### Searching among crystals of space group P1 for a given band gap

Which of 12 crystals of space group P1 has a band gap of 0.918 eV, within 0.080 eV? The band gap is calculated with LDA in CP2K, one candidate at a time. For every candidate, the mean nearest-neighbour distance is already available from previous calculations and is listed below.

```
candidate      mean nearest-neighbour distance (Å)
Ga2In4As3P3                                   2.44
MgZn2CdO4                                     1.96
ScInSiGeO7                                    1.74
Mo3Se2S4                                      2.41
SiGe                                          2.37
YScIn2N4                                      2.26
ScAlGa2In2N6                                  1.96
Ga2CuAgTe2SeS                                 2.39
Si5C7                                         1.71
Cd2GeSnAs4                                    2.49
Al10GaInP6N6                                  2.05
GaIn3Te3S                                     2.84
```

In earlier results for crystals of space group P1, mean nearest-neighbour distances and band gaps mostly move in opposite directions: a larger mean nearest-neighbour distance, a smaller band gap. The selection follows this trend.

The first candidate is GaIn3Te3S, with a band gap of 0.000 eV.

Too low, so next comes a crystal with a smaller mean nearest-neighbour distance: Cd2GeSnAs4, at 2.49 Å. It gives 0.000 eV.

The result is below the target. We move to a smaller mean nearest-neighbour distance and take YScIn2N4 (2.26 Å), which gives 0.941 eV.

This crystal matches the target value 0.918 eV, so the search stops after three runs.